Using LDA in CP2K 2026.2, we look for a crystal with an ionisation energy of 5.279 eV, within 0.020 eV, among 9 films that contain arsenic. The candidates are calculated one by one. The atomic positions and cell shapes were relaxed with r2SCAN first. From earlier calculations we already know the band gap of every candidate. Here they are:

| candidate | crystal structure | film | band gap (eV) |
|---|---|---|---|
| Al2Ga3As5(100) | I-4m2 | 8.0 Å | 1.048 |
| Al2AsN(010) | Cm | 3.6 Å | 2.384 |
| In5Sb2As3(100) | I-4m2 | 6.7 Å | 0.156 |
| Ga5As2P3(100) | C2 | 17.5 Å | 1.004 |
| Al2In3As5(11-20) | R3m | 6.3 Å | 0.479 |
| Al2GaInSbAs3(010) | Cm | 10.4 Å | 0.800 |
| AlInAs2(100) | Pmn2_1 | 8.3 Å | 1.250 |
| Ga4CdAs4S(11-20) | R3m | 6.0 Å | 0.569 |
| AlGaAsP(11-20) | P3m1 | 9.8 Å | 1.378 |

Among films that contain arsenic, earlier results show the ionisation energy mostly rising with the band gap: a larger band gap usually means a higher ionisation energy. This guides the search.

First we calculate AlGaAsP(11-20) and obtain 5.417 eV.

Since we are above the target, we move to a smaller band gap and try Al2Ga3As5(100), with a band gap of 1.048 eV. This gives 5.163 eV.

From a linear estimate based on the last two runs, the target should lie at a band gap near 1.199 eV. The closest candidate left is AlInAs2(100), with 1.250 eV. Its result is 5.274 eV.

This is within the tolerance, so this crystal is the one we were looking for.